Selecting among crystals that contain hafnium by their effective electron mass

Which of 12 crystals that contain hafnium has an effective electron mass of 0.23 mₑ, within 0.03 mₑ? The effective electron mass was calculated for one candidate at a time with PW91 in SIESTA 5.4.2. The crystal structures used here had previously been relaxed with PBE.

Values of the band gap from earlier calculations are available for all candidates and are shown in the table.

| candidate | band gap (eV) |
|---|---|
| Sr2HfSnO6 (P4/m) | 3.1 |
| HfSiO4 (F-43m) | 5.1 |
| Zr2HfSiO8 (Amm2) | 3.5 |
| BaHfAl2O6 (Imm2) | 3.9 |
| ZrHfPb2O6 (I4mm) | 2.2 |
| Ca3Zr2HfO9 (P-3m1) | 3.3 |
| Hf2SiGeO8 (I-4) | 4.3 |
| MgSc6HfO12 (C2) | 3.9 |
| Y2ZrHfO7 (Imma) | 3.0 |
| Sr3Zr2HfO9 (P-3m1) | 3.3 |
| HfGe3O8 (Pmmm) | 0.8 |
| CaHfAl2O6 (Imm2) | 4.1 |

Among crystals that contain hafnium, a larger band gap has in earlier results mostly gone together with a larger effective electron mass, and the search makes use of this. For Sr3Zr2HfO9, the first candidate, the calculated effective electron mass is 0.50 mₑ. The value lies above the target. ZrHfPb2O6, whose band gap is smaller at 2.2 eV, is therefore calculated next and gives 0.33 mₑ. The next candidate is HfGe3O8, selected for its smaller band gap of 0.8 eV, since the previous value was too high. Its result is 0.23 mₑ. The result falls within the tolerance, so this crystal is the one that was looked for, and the search ends after three runs.